Among 13 crystals of space group I-42d, one with a band gap of 2.8 eV (tolerance 0.1 eV) is sought. Candidates are calculated one after the other with HSE06 in VASP 6.6.1. The geometries were taken from an earlier relaxation with r2SCAN. The mean atomic mass of each candidate is already known and is listed in the following table.

\begin{tabular}{lr}
\hline
candidate & mean atomic mass (u) \\
\hline
Hf2InPt2Sb & 163.95 \\
Hf2AlPt2Sb & 149.31 \\
MgGeAs2 & 61.69 \\
ZnSnP2 & 61.51 \\
ZrSe2 & 83.06 \\
AgBO2 & 37.67 \\
CuSiP2 & 38.39 \\
MgGeN2 & 31.24 \\
Ga2SnTe & 96.44 \\
Zn2SeS & 60.45 \\
AgGaS2 & 60.43 \\
KGaTe2 & 91.01 \\
SnS2 & 60.94 \\
\hline
\end{tabular}

For crystals of space group I-42d, previous results indicate that the band gap is mostly smaller where the mean atomic mass is higher. This trend is used to choose candidates.

Starting with Ga2SnTe, we obtain a band gap of 0.6 eV. Since the value is too low, the next candidate is AgBO2, with a lower mean atomic mass of 37.67 u. Its result is 2.9 eV. This crystal is the one sought, and the search ends with two runs in total.